Which of 15 crystals that contain oxygen has a mean nearest-neighbour distance of 1.748 Å, within 0.020 Å? The mean nearest-neighbour distance is calculated for one candidate at a time with rigid-ion Morse in LAMMPS 22 Jul 2025.

We already know the mean atomic mass of each candidate. These values are listed here.

| candidate | structure | mean atomic mass (u) |
|---|---|---|
| TiZnO3 | R-3 | 32.25 |
| SiGeSn2O8 | Pmmn | 38.84 |
| Ti3GeO8 | P3m1 | 28.69 |
| BaCaTi2O6 | P4/mmm | 36.91 |
| Zr3SiO8 | Immm | 35.81 |
| Zr2SiGeO8 | Cm | 34.26 |
| BaSc2SnO6 | R32 | 44.19 |
| BaCaZr2O6 | Imm2 | 45.59 |
| TiSn3O8 | R-3 | 44.33 |
| Sr7CaSn8O24 | Pm-3m | 49.68 |
| Zr2TiO6 | P-3m1 | 36.26 |
| Ba4MgZr5O15 | Cmmm | 50.79 |
| Ni2SiO4 | spinel | 29.92 |
| Sr7CaZr8O24 | Pm-3m | 44.18 |
| Al2Si2O7 | C2/c | 20.19 |

Among crystals that contain oxygen, a higher mean atomic mass mostly goes with a larger mean nearest-neighbour distance, as earlier results show. We use this to choose among the candidates. First, Zr3SiO8 is calculated. The result is a mean nearest-neighbour distance of 1.956 Å. To lower the result, we choose a lower mean atomic mass. The candidate Ti3GeO8 (28.69 u) gives 1.754 Å. This crystal meets the target of 1.748 Å within the tolerance. The search ends here, after two runs.